The aim is to find the share of Ge replaced by Zr at which Si3Ge3N8 (Pm) has a lattice parameter c of 7.92 Å within 0.03 Å, using PBEsol calculations in the unnamed code. Runs are available only at 0, 33.3, 66.7 and 100 %.

A first calculation at 33.3 % yields 7.99 Å.

Since the result lies above the target and the direction of change is not yet known, a second run follows at 66.7 %: 8.02 Å.

Since the value moved away from the target, 0 % on the other side comes next and yields 7.83 Å.

The target of 7.92 Å lies between the results for the neighbouring settings 0 % and 33.3 %, but neither is within the tolerance. The closest is 33.3 %, with 7.99 Å. A straight line between the two results reaches the target at about 19 %.